### Searching films with (11-20) faces for a target electron affinity

We search 11 films with (11-20) faces for an electron affinity of 4.21 eV within 0.07 eV, computing one candidate at a time with PBE in SIESTA. The crystal structures were relaxed with LDA before these calculations. The following table shows, for each candidate, the band gap that earlier calculations report.

\begin{tabular}{lrrr}
\hline
candidate & crystal structure & film & band gap (eV) \\
\hline
ScInCdO4(11-20) & R3m & 6.8 Å & 1.7 \\
ZnCdSe2(11-20) & P3m1 & 8.1 Å & 2.1 \\
Zr2SN2(11-20) & P6\_3/mmc & 7.1 Å & 1.7 \\
Ga3As2N(11-20) & P3m1 & 5.6 Å & 0.6 \\
InAs(11-20) & wurtzite & 4.3 Å & 1.8 \\
MgCdTe2(11-20) & P3m1 & 4.5 Å & 3.0 \\
Li3Sb(11-20) & P6\_3/mmc & 11.4 Å & 0.6 \\
LaYO3(11-20) & P-3m1 & 7.5 Å & 3.2 \\
InGaZnO4(11-20) & R3m & 6.6 Å & 1.8 \\
GaAlSb2(11-20) & R3m & 8.6 Å & 0.7 \\
AlIn4As2P3(11-20) & R3m & 6.2 Å & 0.5 \\
\hline
\end{tabular}

For films with (11-20) faces, previous calculations show that band gap and electron affinity mostly move in opposite directions. A larger band gap thus points to a smaller electron affinity, and we choose accordingly.

First you compute InAs(11-20) and get 3.37 eV. To raise the value, you take Ga3As2N(11-20), with a smaller band gap (0.6 eV), and obtain 4.25 eV. Ga3As2N(11-20) meets the target with 4.25 eV, after two runs.